### Adjusting biaxial strain in the (0001) plane to reach a chosen minimum direct gap in Al2GaAs2P (P3m1)

Target: a minimum direct gap of 1.43 eV for Al2GaAs2P (P3m1), within 0.02 eV. To get there, the biaxial strain in the (0001) plane is changed and each run is calculated in PySCF 2.15.1 with PBEsol+D3. All calculations start from structures relaxed with PBEsol. Runs can be done only at -1, 0, +1 and +2 %.

First run at +1 %: 1.25 eV. Since the value is too low and the trend is unknown, a test run follows at −1 %: 1.43 eV. Target reached, and the search ends after two runs.